**On the pressure at which Ta2Al (P4_2/mnm) attains a set lattice parameter c**

Sought: the pressure at which the lattice parameter c of Ta2Al (P4_2/mnm) reaches 5.1388 Å, within 0.0040 Å. This is answered by calculations with PBEsol in Quantum ESPRESSO 7.5. Calculations are possible at 0, 2.5, 5, 7.5 and 10 GPa and at no other setting.

The first run is made at 0 GPa. Result: 5.1605 Å. So far the result is too high. It is known that pressure usually shortens the lattice parameters. The next setting was therefore 5 GPa, which gave 5.1170 Å.

A straight line through the two latest results meets the target at about 2.5 GPa. The setting 2.5 GPa is taken as nearest and gives 5.1390 Å. With this, the target of 5.1388 Å is matched within the tolerance. The search ends here.